Which biaxial strain in the (001) plane gives SiGe5N8 (I-4) the wanted minimum direct gap

This entry tracks a search over biaxial strain in the (001) plane for SiGe5N8 (I-4). The target is a minimum direct gap of 2.223 eV within 0.008 eV, and each run uses PBEsol in GPAW 26.7.0. Of all possible settings, only -0.5, 0, +0.5 and +1 % can be used in a run.

A first run is made at 0 % and gives 2.166 eV.

That is too low, and one run does not show which way to move, so a second run goes at +0.5 %. It gives 2.108 eV.

A straight line through the last two runs reaches the target near −0.49 %. The nearest available setting is −0.5 %, which gives 2.218 eV.

Close enough to 2.223 eV. Done after three runs.

All runs described above are listed below in the order they were made.

| strain (%) | minimum direct gap (eV) |
|---|---|
| 0 | 2.166 |
| 0.5 | 2.108 |
| −0.5 | 2.218 |